# Progress on matching a set effective hole mass among crystals of three elements

The question for this part of the work was which of 10 crystals of three elements reaches an effective hole mass of 1.00 mₑ, within 0.08 mₑ. We answered it with LDA calculations in GPAW, one candidate after another. The geometries entering these calculations come from an earlier relaxation with r2SCAN. Previous calculations provide the minimum direct gap for all candidates, which are summarised in the table that follows.

<table>
<tr><th>candidate</th><th>structure</th><th>minimum direct gap (eV)</th></tr>
<tr><td>ZrPtGe</td><td>half-Heusler</td><td>1.780</td></tr>
<tr><td>AlGa2As3</td><td>Cm</td><td>0.627</td></tr>
<tr><td>Cs2TeCl6</td><td>Fm-3m</td><td>2.743</td></tr>
<tr><td>Ag3AsO3</td><td>R3c</td><td>1.995</td></tr>
<tr><td>K6ZnTe4</td><td>P6_3mc</td><td>1.431</td></tr>
<tr><td>HfSi5C6</td><td>P3m1</td><td>1.233</td></tr>
<tr><td>TiRhAs</td><td>half-Heusler</td><td>1.564</td></tr>
<tr><td>Al6As5P</td><td>Pm</td><td>1.328</td></tr>
<tr><td>Si5GeN8</td><td>Cc</td><td>4.324</td></tr>
<tr><td>CaCO3</td><td>R-3c</td><td>5.067</td></tr>
</table>

The selection was guided by the trend seen earlier for crystals of three elements, in which a larger minimum direct gap mostly comes with a larger effective hole mass.

1. For AlGa2As3, the first candidate, the effective hole mass turned out to be 0.10 mₑ.
2. This is too low, so we turned next to a crystal with a larger minimum direct gap, namely Ag3AsO3, whose minimum direct gap is 1.995 eV. It gave 1.05 mₑ.

That matches the target of 1.00 mₑ, and the search was complete.